Among 8 crystals that contain aluminium, a crystal with a density of states near the Fermi level of 0.385 states/eV per atom, to within 0.010 states/eV per atom, was sought. Candidates were calculated one after another with vdW-DF3-opt2, using Quantum ESPRESSO 7.5. The calculations used structures that had previously been relaxed with r2SCAN. The mean atomic mass of each candidate was already known and is listed in the following table.

\begin{tabular}{lrr}
\hline
candidate & structure & mean atomic mass (u) \\
\hline
Nb2AlC & R3m & 56.2 \\
Ta2AlC & R3m & 100.2 \\
Al4GaIr5 & P4/mmm & 113.9 \\
TiAl4Co & Amm2 & 35.8 \\
Ti2AlC & R3m & 33.7 \\
Ti3TaAl2C2 & P3m1 & 50.3 \\
Sc3AlCu2 & P4/mmm & 48.2 \\
V2AlC & R3m & 35.2 \\
\hline
\end{tabular}

Among crystals that contain aluminium, a higher mean atomic mass had been found mostly to go with a lower density of states near the Fermi level in earlier results. The search made use of this trend.

Starting with Sc3AlCu2, the calculation gave 0.683 states/eV per atom. As the value exceeded the target, the next candidate was Al4GaIr5, whose mean atomic mass was higher at 113.9 u. The result was 0.306 states/eV per atom. A straight line through the last two results put the target at a mean atomic mass of about 100.1 u. Of the candidates left, Ta2AlC came nearest, at 100.2 u, and it gave 0.333 states/eV per atom. As the value fell short of the target, the next candidate was Nb2AlC, whose mean atomic mass was lower at 56.2 u. The result was 0.391 states/eV per atom. The crystal was therefore the one sought, and the search concluded.